The task is to find which of 12 crystals of the NiAs type has a Fermi velocity of 8.1 ×10⁵ m/s, to within 0.2 ×10⁵ m/s. We work through the candidates one by one. The calculations use SCAN in VASP. We already have the mean nearest-neighbour distance for each candidate from earlier calculations. Here they are.

\begin{tabular}{lr}
\hline
candidate & mean nearest-neighbour distance (Å) \\
\hline
NbAs & 2.640 \\
PtSb & 2.735 \\
VS & 2.375 \\
RhSn & 2.671 \\
SbS & 2.888 \\
TaS & 2.505 \\
NiSb & 2.569 \\
InBi & 3.133 \\
NiSn & 2.551 \\
SiGe & 2.609 \\
NiAs & 2.409 \\
NbS & 2.532 \\
\hline
\end{tabular}

For crystals of the NiAs type, earlier results show that the mean nearest-neighbour distance and the Fermi velocity mostly rise together. So a larger mean nearest-neighbour distance points to a higher Fermi velocity. I chose candidates with this in mind.

First we calculate InBi. It gives 8.4 ×10⁵ m/s. That value is too high. We move to a smaller mean nearest-neighbour distance and take PtSb, whose mean nearest-neighbour distance is 2.735 Å. The result is 8.1 ×10⁵ m/s. This is within the tolerance of the target. So this is the crystal we were looking for.